The exercise asked at which biaxial strain in the (110) plane the minimum direct gap of PbTiO3 (P4mm) reached 3.866 eV, within 0.005 eV. Calculations with HSE06 in VASP were used to answer it. We took the crystal structures as previously relaxed with PBE. Only -3.6, -2.4, -1.2 and 0 % were open to calculation, so the answer had to be chosen from among these values.

At -1.2 %, the first calculation gave 3.894 eV. Too high, but one run alone did not reveal which way to move. A run at 0 % followed and gave 3.916 eV. According to a straight line through the two latest points, the target lay near -2.7 %. A run at -2.4 %, as close to this as possible, gave 3.863 eV. This was within the tolerance of the target, and the search ended after three runs.